Which of 11 films that contain indium has an ionisation energy of 5.475 eV, to within 0.050 eV? The ionisation energy is obtained candidate by candidate from PBE calculations in GPAW. Earlier calculations give the mean nearest-neighbour distance of each candidate, as listed in the following table.

```
candidate,crystal structure,film,mean nearest-neighbour distance (Å)
AlIn4As5(010),Cm,8.6 Å,2.58
In3AsP2(010),Imm2,12.8 Å,2.58
AlIn2As2P(11-20),P3m1,4.2 Å,2.48
AlIn2AsP2(11-20),P3m1,8.3 Å,2.47
GaIn2As3(11-20),P3m1,6.4 Å,2.57
AlInS3(11-20),R3c,12.7 Å,2.38
GaIn2Sb2As(010),Imm2,20.2 Å,2.66
In2BAs3(11-20),P3m1,4.1 Å,2.32
AlInBiSb(11-20),R3m,6.9 Å,2.75
Cs2ScInF6(110),Fm-3m,6.7 Å,2.26
InCuSe2(110),I-42d,8.3 Å,2.44
```

The choice of candidates rests on a trend seen in earlier results for films that contain indium, where a larger mean nearest-neighbour distance mostly comes with a lower ionisation energy.

The search begins with AlIn4As5(010), whose ionisation energy comes out as 5.001 eV.

This is too low, so a crystal with a smaller mean nearest-neighbour distance is taken next: InCuSe2(110), whose mean nearest-neighbour distance is 2.44 Å. It gives 5.018 eV.

As the result falls short of the target, the next candidate has a smaller mean nearest-neighbour distance. This is In2BAs3(11-20), at 2.32 Å, which gives 5.251 eV.

Since the result is too low, Cs2ScInF6(110) is chosen next for its smaller mean nearest-neighbour distance (2.26 Å). Its calculation yields 5.749 eV.

The search ended without a match. The results so far and the rule that guided the search place the wanted crystal at a mean nearest-neighbour distance between 2.26 Å and 2.32 Å, but none of the untried candidates lies in that range. The closest result was that of In2BAs3(11-20), at 5.251 eV.